The aim is to find the biaxial strain in its plane at which MgCdCl4 (single layer) has a mean nearest-neighbour distance of 2.5663 Å, to within 0.0010 Å. I use PBE in GPAW 26.7.0. The settings I can compute are limited to 0, +0.8, +1.6 and +3.2 %.

At +1.6 %, the result is 2.5737 Å. So far the result is too high. Because stretching a crystal usually moves its atoms apart, the next run used +0.8 %. It gives 2.5665 Å. This result lies within the tolerance of the target, and I stop after two runs.